At which biaxial strain in the (001) plane does MgTi11Si8 (P4/m) reach an in-plane stress of 1.9 GPa, within 0.4 GPa? We determine this by PET-MAD-S 1.6 calculations with UPET. The runs can only be carried out at the following settings: -1.6, -0.8, +0.8 and +1.6 %.

We start at -0.8 % and obtain -2.2 GPa.

Known from physics: more stretching needs more tensile stress. With the current value too low, the search moves to +1.6 % and obtains 3.9 GPa.

Drawing a straight line through the last two results, we expect the target near +0.81 %. The closest setting we can use is +0.8 %. It gives 2.0 GPa.

With this, the target of 1.9 GPa is met within the tolerance, and the search stops.

The table that follows records each run in turn, in the order of execution.

```
strain (%)  in-plane stress (GPa)
-0.8                         -2.2
1.6                           3.9
0.8                           2.0
```